# Screening crystals that contain zinc by effective electron mass

The aim is to find, among 16 crystals that contain zinc, a crystal whose effective electron mass is 0.26 mₑ within 0.01 mₑ. We use LAK in VASP 6.6.1 and calculate one candidate at a time. Before these calculations, all structures had been relaxed with r2SCAN. The minimum direct gap of each candidate is known from previous calculations and is given in the table.

| candidate | structure | minimum direct gap (eV) |
|---|---|---|
| Mg3ZnS4 | C2/m | 2.829 |
| ZnMoO4 | I4_1/a | 2.395 |
| Zn4HgTe5 | I-4 | 1.445 |
| Zn2SeS | P3m1 | 2.514 |
| ZnCd7Se8 | P3m1 | 1.451 |
| HfZn2SiO6 | P2_1/c | 4.334 |
| CaZn3O4 | Cm | 1.959 |
| MgZn3S4 | Pm | 3.428 |
| Zn8Te7Se | Pmm2 | 1.787 |
| Zn2Cd3HgS6 | Cm | 1.687 |
| Zn4AlInO7 | P6_3/mmc | 1.991 |
| Zn2SnO4 | Pbam | 2.286 |
| Mg3Zn5Se8 | Pm | 2.765 |
| Zn2Cd3HgTe6 | Cm | 0.948 |
| Mg3Zn3SeS5 | P3m1 | 2.809 |
| ZnSnN2 | P2_1/c | 0.765 |

In earlier results for crystals that contain zinc, a larger minimum direct gap usually came with a larger effective electron mass. The search makes use of this.

The search begins with Mg3Zn5Se8. Its calculated effective electron mass is 0.18 mₑ. We need a higher value, so we choose Mg3ZnS4 with its larger minimum direct gap of 2.829 eV. It gives 0.37 mₑ. The result is above the target. Next is Mg3Zn3SeS5, with a smaller minimum direct gap of 2.809 eV, which gives 0.26 mₑ. This is the crystal we were after, which ends the search after three runs.